Among 14 crystals that contain chlorine, I looked for one with a minimum direct gap of 6.8 eV within 0.2 eV, calculating the minimum direct gap with HSE06@PBE in GPAW for one candidate at a time. The crystal structures were relaxed beforehand with r2SCAN+D3(BJ). The candidates and their known mean atomic masses are shown in the table below.

| candidate | structure | mean atomic mass (u) |
|---|---|---|
| SbI3Cl8 | P-1 | 65.5 |
| AuCl3 | P2_1/c | 75.8 |
| BiTeCl | P6_3mc | 124.0 |
| Bi2IClO2 | Pmn2_1 | 102.1 |
| MgZnCl4 | P-4m2 | 38.6 |
| TeCl | C2/m | 81.5 |
| GaTeCl | Pnnm | 77.6 |
| TeH3CCl3 | P2_1/c | 31.1 |
| AlCl3 | C2/m | 33.3 |
| Mg3ICl5 | P31m | 41.9 |
| Bi2Se2ICl | Pmn2_1 | 123.0 |
| HCl | I4mm | 18.2 |
| Bi2S2ICl | Pmn2_1 | 107.4 |
| AgBiPCl | R3m | 95.8 |

Among crystals that contain chlorine, a higher mean atomic mass has in earlier calculations mostly gone together with a smaller minimum direct gap, and I relied on this to choose the next candidate.

The first candidate was GaTeCl, for which I obtained a minimum direct gap of 3.1 eV.

That is too low. Moving to a lower mean atomic mass, I calculated HCl, whose mean atomic mass is 18.2 u, and found 6.7 eV.

The crystal thus meets the criterion, and the search was complete after two runs.